## Selection of a crystal with a given density from crystals that contain nitrogen

The question is which of 12 crystals that contain nitrogen has a density of 12.12 g/cm³, within 0.30 g/cm³. The density is calculated for one candidate at a time with PBEsol in Quantum ESPRESSO 7.5.

Already available for all candidates is the mean atomic mass, as listed below.

```
candidate,structure,mean atomic mass (u)
Zr4Nb2C3N3,P3m1,52.40
AlBPN,I2_12_12_1,20.69
W3Mo5N8,P3m1,71.46
HfW3Mo2N6,P-3m1,83.83
YScAl2N4,C2,30.48
Mo2Si2CN,Cmmm,45.68
NbMoN2,P321,54.22
GaN,WC type,41.87
NaNbN2,R-3m,35.98
GaCu3N,Pm-3m,54.87
Cs2LiIrC6N6,Fm-3m,38.82
CrMo2N3,P-6m2,47.65
```

Earlier results for crystals that contain nitrogen show that those with a higher mean atomic mass mostly have a higher density. This was used to guide the choice of candidates.

AlBPN is calculated first, and its density comes out as 3.08 g/cm³. Too low a value is found, so the search moves to a higher mean atomic mass. For W3Mo5N8, with 71.46 u, 12.01 g/cm³ is obtained. This crystal matches the target of 12.12 g/cm³ within the tolerance and is taken as the result of the search.